## Finding a target maximum zone-centre phonon frequency without LO shift among crystals of space group R32 that contain oxygen

Which of 11 crystals of space group R32 that contain oxygen has a maximum zone-centre phonon frequency without LO shift of 747.09 cm⁻¹, within 6.00 cm⁻¹? The maximum zone-centre phonon frequency without LO shift is calculated with SevenNet-l3i5+D3(BJ) in SevenNet, one candidate at a time. Earlier calculations give the mean nearest-neighbour distance of each candidate. The table lists these values.

\begin{tabular}{lr}
\hline
candidate & mean nearest-neighbour distance (Å) \\
\hline
YInO3 & 2.1893 \\
YAlO3 & 2.0116 \\
AlInO3 & 1.9791 \\
YGaO3 & 2.0771 \\
LaScAl2O6 & 1.9627 \\
Sc2ZrPbO6 & 2.0677 \\
Mg2SiCO6 & 1.5590 \\
LaLuAl2O6 & 1.9777 \\
YSc2TiO6 & 2.0104 \\
NdLu2YO6 & 2.1870 \\
SrZrAl2O6 & 1.9597 \\
\hline
\end{tabular}

Earlier results for crystals of space group R32 that contain oxygen show that those with a larger mean nearest-neighbour distance mostly have a lower maximum zone-centre phonon frequency without LO shift. This guides the choice of candidate.

We start with SrZrAl2O6. The calculated maximum zone-centre phonon frequency without LO shift is 772.45 cm⁻¹.

Too high. The next candidate should have a larger mean nearest-neighbour distance. AlInO3, at 1.9791 Å, gives 687.51 cm⁻¹.

Since the result is too low, LaScAl2O6 comes next. Its mean nearest-neighbour distance of 1.9627 Å is smaller. The calculation gives 750.73 cm⁻¹.

The crystal matches the target within the tolerance. The search ends.